The aim is to find which of 11 crystals of three elements has a density of states near the Fermi level of 0.065 states/eV per atom, to within 0.010 states/eV per atom. The density of states near the Fermi level is calculated with HSE06 in the unnamed code, one candidate at a time. All crystal structures were relaxed beforehand with PBEsol. Each candidate is listed below together with its mean atomic mass, which is already known.

\begin{tabular}{lr}
\hline
candidate & mean atomic mass (u) \\
\hline
Lu2CuO4 (I4/mmm) & 68.21 \\
Ni6SiGe2 (P-62m) & 58.39 \\
In4PN3 (P3m1) & 66.53 \\
Si2Ge3C (P3m1) & 47.68 \\
Al4PN3 (P3m1) & 22.62 \\
B4PN3 (P3m1) & 14.53 \\
Pt6SiGe2 (P-62m) & 149.31 \\
La2CuO4 (I4/mmm) & 57.91 \\
Ti6SiGe2 (P-62m) & 51.17 \\
CoIr2Ru (Cm) & 136.11 \\
Pd6SiGe2 (P-62m) & 90.21 \\
\hline
\end{tabular}

For crystals of three elements, previous results indicate that the mean atomic mass and the density of states near the Fermi level tend to rise together, a higher mean atomic mass mostly accompanying a higher density of states near the Fermi level. The next candidate is chosen with this in mind. The search starts with Al4PN3, which gives 0.030 states/eV per atom. That falls short, so the next candidate is Si2Ge3C, with a higher mean atomic mass of 47.68 u. The calculation gives 0.064 states/eV per atom. The crystal sought has therefore been found, after two runs.